### Finding a crystal with a given band gap among crystals of space group Cm

We look for a crystal with a band gap of 3.33 eV, allowing 0.10 eV. There are 14 candidates, all crystals of space group Cm. The calculations use HSE06@PBE in GPAW 26.7.0, one candidate at a time. Relaxation of the structures was done earlier, with PBEsol.

The candidates and their known mean atomic mass are listed here.

| candidate | mean atomic mass (u) |
|---|---|
| Al2GaAs2P | 51 |
| Mg4TeSe3 | 58 |
| LaP3O8 | 30 |
| AlB4P5 | 23 |
| Ga4InAs2P3 | 64 |
| AlGa6InN8 | 42 |
| Al3Ga2InN6 | 35 |
| Zn3Sn2Te4Se | 102 |
| K2Ge2I3Br3 | 84 |
| Cd3TeSeS | 96 |
| Al3In2Sb2P3 | 65 |
| WMo2TeO12 | 43 |
| Mg5HgTe3Se2S | 75 |
| Al2AsP | 40 |

Earlier results for crystals of space group Cm help here. In these, the band gap is mostly smaller when the mean atomic mass is higher. Mg5HgTe3Se2S is calculated first. Its band gap is 2.18 eV. The value is too low. A lower mean atomic mass should help, so we try Mg4TeSe3 (58 u). It gives 2.81 eV. From the last two results, a straight line points to a mean atomic mass near 44 u. WMo2TeO12 is nearest among the rest, at 43 u. It gives 2.35 eV. This is further from the target, not closer. So the mean atomic mass is not the only factor. We go on with the search after WMo2TeO12. Since the value is too low, LaP3O8 follows, with its lower mean atomic mass of 30 u. The result is 6.74 eV. The last two results give a straight line. The target lies at a mean atomic mass of about 40 u. Of the candidates left, Al2AsP is closest (40 u). It gives 2.12 eV. A linear estimate from the last two results gives a mean atomic mass of about 37 u. The closest remaining candidate is Al3Ga2InN6 (35 u). Its result is 3.33 eV. The result meets 3.33 eV. This is the crystal we sought, found after six runs.